# The minimum direct gap of W2Se3S (P3m1) as a function of strain along [1-100] under uniaxial stress

The question here: at what strain along [1-100] under uniaxial stress does the minimum direct gap of W2Se3S (P3m1) reach 1.699 eV, within 0.007 eV? We answer it with GFN1-xTB calculations in tblite. Calculations can be done at -1, -0.5, 0, +0.5 and +1 % and at no other settings.

Starting at 0 %, we obtain 1.667 eV. Too low so far. A second run at -0.5 %, to learn the direction, gives 1.699 eV. That meets the target, so we stop after two runs.